Target: density of TaW2Mo2C5 (P3m1) equal to 12.659 g/cm³, within 0.010 g/cm³. The pressure needed is found from PBE calculations in the unnamed code. Runs are possible only at the following settings: 0, 1.5, 3, 4.5 and 6 GPa.

A first run at 0 GPa gives 12.455 g/cm³. Result so far: too low. It is known that pressure raises the density. Accordingly, 1.5 GPa was run next and gave 12.508 g/cm³. The linear estimate is about 5.8 GPa. Nearest setting: 6 GPa. Result: 12.664 g/cm³. The result lies within the tolerance of the target, so the search was ended after three runs.